# Finding the pressure that gives Mo3Ge (Pm-3n) a target change in volume per atom

This page tracks a search for the pressure that brings the change in volume per atom of Mo3Ge (Pm-3n) to -0.57 % within 0.08 %, with each run done in GPAW 26.7.0 at the PBEsol level. The calculations can only be carried out at 1.5, 3, 4.5 and 6 GPa, so the answer has to come from among these settings.

A first run at 4.5 GPa comes out at -1.67 %. This is too low, and a single run does not tell us which way to go, so a second run is made at 6 GPa. It gives -2.20 %. Fitting a straight line through the two most recent results gives about 1.4 GPa, and the nearest setting, 1.5 GPa, yields -0.58 %. That is close enough to the target of -0.57 %, and no further runs are needed.